Which of the films that contain lithium has the wanted ionisation energy

Our goal is an ionisation energy of 10.7 eV, within 0.1 eV, among 12 films that contain lithium. We run PBE0@PBE in GPAW on one candidate at a time. Before running these calculations, we relaxed all structures with PBEsol.

Earlier calculations give the band gap for each of the candidates, as listed below.

```
candidate,crystal structure,film,band gap (eV)
LiAsSe2(010),Cc,8.1 Å,1.97
CaLiAlF6(11-20),P312,7.5 Å,9.19
Li4PCl(11-20),R-3m,6.3 Å,2.64
Li2Se(111),antifluorite,3.4 Å,4.61
Li2Ga2S3O(11-20),–,"8 Å, O at the surface",4.16
Li4HN(001),–,"10 Å, Li at the surface",2.56
Rb2LiRhCl6(10-10),P-3m1,11.9 Å,4.18
LiGaS2(010),Pna2_1,15.8 Å,4.80
BaLiTeF(100),P4/nmm,4.5 Å,3.65
Li3PS4(100),I-42m,5.5 Å,4.61
Li4TaAlO6(010),Amm2,15.5 Å,5.88
Li3AgHN(001),–,"10 Å, Ag at the surface",2.79
```

For films that contain lithium, earlier results suggest that the band gap and the ionisation energy rise together: a larger band gap mostly means a higher ionisation energy. The choice of candidate follows this rule. We start with Li2Ga2S3O(11-20), which gives 6.9 eV. Too low. We pick CaLiAlF6(11-20), whose band gap is larger at 9.19 eV, and obtain 10.7 eV. Its value is close enough to 10.7 eV, which makes it the crystal we wanted. The search took two runs.